Screening crystals of four elements for a target longitudinal speed of sound

The question addressed is which of 10 crystals of four elements reaches a longitudinal speed of sound of 4.69 km/s, within 0.20 km/s. The longitudinal speed of sound is obtained candidate by candidate from PET-OMat-S calculations in UPET.

The table below lists the mean nearest-neighbour distance of the candidates, taken from earlier calculations.

```
candidate     structure  mean nearest-neighbour distance (Å)
Mn3Co2Ni4Pt3       P2/m                                2.592
Y2ScInN4           R-3m                                2.365
Ti4Al2BiSb         Pmm2                                2.830
Nb2VCN2            Amm2                                2.174
Mg4Hg2SeS5         P3m1                                2.507
Al3SbAsP         C222_1                                2.471
HfTi3CrN5          I4mm                                2.084
Ag4SiGeS6            P1                                2.288
MgCd2HgS4          P3m1                                2.536
ZrV2CN2            Imm2                                2.070
```

The choice of candidates is guided by earlier results for crystals of four elements, in which a larger mean nearest-neighbour distance mostly accompanies a lower longitudinal speed of sound.

The first candidate is Y2ScInN4, with a calculated longitudinal speed of sound of 6.94 km/s.

The value is above the target. A larger mean nearest-neighbour distance is therefore sought, and Mn3Co2Ni4Pt3 (2.592 Å) is calculated next, giving 5.00 km/s.

As the result exceeds the target, the next candidate should have a larger mean nearest-neighbour distance. Ti4Al2BiSb, at 2.830 Å, is chosen and yields 4.68 km/s.

Accordingly, this is the crystal sought, and the search is concluded.